The target is a volume per atom of 30.86 Å³, with a tolerance of 0.70 Å³, among 9 crystals of three elements. Each candidate is calculated separately with PBE in VASP. The table below gives the known mean atomic mass of each candidate.

```
candidate          mean atomic mass (u)
Y2SiF2 (P-3m1)                       49
Ga2BAs3 (P-62m)                      63
SrTiO3 (I4/mcm)                      37
Na3AuSb3 (Pm-3m)                     90
Be3IrTe4 (P-43m)                     91
AlMo3H (Pm-3m)                       63
TaPbO4 (P1)                          75
AlIn2As3 (Cmc2_1)                    80
In2Te2O (I4/mmm)                    100
```

In earlier results for crystals of three elements, the mean atomic mass and the volume per atom mostly rise together. A higher mean atomic mass therefore points to a larger volume per atom, and that guides the choice. The first candidate is SrTiO3, with a volume per atom of 12.23 Å³. Since the value falls short, a candidate with a higher mean atomic mass comes next. That is Na3AuSb3 (90 u), which gives 30.64 Å³. This is close enough to 30.86 Å³, and the search ends here after two runs.